Which of the crystals of four elements has the wanted effective hole mass?

PBEsol calculations in GPAW, done one candidate at a time, are used to find which of 14 crystals of four elements has an effective hole mass within 0.06 mₑ of 0.47 mₑ.

The table below gives the band gap for each candidate, taken from earlier calculations.

| candidate | band gap (eV) |
|---|---|
| SrAl2SnO6 (I-42m) | 0.96 |
| Cs2LiInCl6 (P4/mmm) | 1.00 |
| Ga2Tl2SeS3 (Pma2) | 0.37 |
| MnTl4SnF12 (R-3m) | 2.16 |
| Al7GaSb4As4 (Cm) | 0.46 |
| Li2ScBiS4 (C2/m) | 1.44 |
| Mg2Cd3SeS4 (Imm2) | 0.33 |
| Cs4Si2AsP3 (Cm) | 1.16 |
| CsLuSeS (P2_1/m) | 1.62 |
| LaYAl2O6 (R32) | 4.55 |
| AlHgNO (Pmma) | 1.91 |
| Zn2Cd2SeS3 (Fmm2) | 1.16 |
| TaAu3Te2Se2 (Cmm2) | 0.67 |
| Lu2MgTiO6 (P4/mmm) | 2.09 |

Earlier results for crystals of four elements show that those with a larger band gap mostly have a larger effective hole mass, and we use this to guide the choice.

1. The search begins with Cs2LiInCl6, for which the effective hole mass is 1.73 mₑ.
2. Because the last result is too high, the next choice is Mg2Cd3SeS4, a crystal with a smaller band gap (0.33 eV). It gives 0.45 mₑ.

This crystal meets the target within the tolerance, and no further candidates need to be checked.